Target: effective hole mass of 0.204 mₑ ± 0.010 mₑ among 14 crystals of space group Imm2 that contain phosphorus. Candidates are calculated one by one with PBEsol in VASP 6.6.1.

Each candidate's minimum direct gap is already known from earlier calculations, as listed below.

| candidate | minimum direct gap (eV) |
|---|---|
| Al2GaIn2P5 | 1.42 |
| AlGa2SbP2 | 0.69 |
| Ga2In3P5 | 0.85 |
| AlIn4AsP4 | 0.73 |
| Al3Ga2As4P | 1.20 |
| Ga2BP3 | 1.03 |
| Al5As4P | 1.30 |
| Al3Ga2As3P2 | 1.28 |
| Ga3AsP2 | 1.30 |
| Al3In2AsP4 | 1.38 |
| AlGaInP3 | 1.42 |
| AlGa2P3 | 1.86 |
| Al3In2As4P | 1.01 |
| Ga5SbAs2P2 | 0.43 |

The choice of candidates follows a trend seen earlier for crystals of space group Imm2 that contain phosphorus. Those with a larger minimum direct gap mostly have a larger effective hole mass.

Ga5SbAs2P2 is calculated first and gives 0.101 mₑ. Too low, so a crystal with a larger minimum direct gap is next: AlIn4AsP4 (minimum direct gap 0.73 eV). It gives 0.140 mₑ. Linear estimate: target near minimum direct gap 1.22 eV. Al3Ga2As4P, at 1.20 eV, is closest among those left and gives 0.204 mₑ. This crystal is the one that was looked for, and the search ends.